Here we have 13 crystals of space group R3m, and we look for one with a maximum zone-centre phonon frequency without LO shift of 759.97 cm⁻¹, within 20.00 cm⁻¹. The maximum zone-centre phonon frequency without LO shift is calculated for one candidate at a time with LDA in GPAW 26.7.0. Before we start, it helps to look at the volume per atom of each candidate. These values come from earlier calculations:

| candidate | volume per atom (Å³) |
|---|---|
| MgZnSe2 | 23.314 |
| GaBAsP | 16.607 |
| ZnHgS2 | 21.421 |
| BN | 8.562 |
| ZnHgSe2 | 24.613 |
| Si6GeSn | 21.488 |
| MgHgSe2 | 26.597 |
| In2CS | 19.847 |
| PbTiO3 | 11.956 |
| ZnHgO2 | 13.530 |
| MgPbTeSe | 26.058 |
| GePbTeSe | 26.400 |
| Al2CS | 14.991 |

Earlier results tell us something useful about crystals of space group R3m: when the volume per atom is larger, the maximum zone-centre phonon frequency without LO shift is mostly lower. This guides which candidate we pick. We begin with MgHgSe2, and the result is 279.49 cm⁻¹. The value is below the target. We move to a smaller volume per atom and pick GaBAsP, with 16.607 Å³, which gives 723.72 cm⁻¹. If we draw a straight line through the last two results, the target falls at a volume per atom of about 15.792 Å³. The closest remaining candidate is Al2CS (14.991 Å³), which gives 748.78 cm⁻¹. This crystal meets the target of 759.97 cm⁻¹, so no more candidates need to be checked. In total the search took three runs.